This search looks for the share of In replaced by Ga that gives ScInN2 (P3m1) a lattice parameter a of 3.388 Å, allowing 0.009 Å. All runs are done in Quantum ESPRESSO 7.5 with PBE. Only the settings 0, 33.3, 66.7 and 100 % are accessible to the calculations.

A first calculation at 0 % gives 3.559 Å. Because the starting setting lies at the edge of the range and its result is too high, the remaining settings all lie on one side. Of these, 66.7 % is run next and yields 3.447 Å. The last step moved the value in the right direction but not far enough. The next run goes further, to 100 %, and gives 3.388 Å. The result matches 3.388 Å within the tolerance. The search ends here.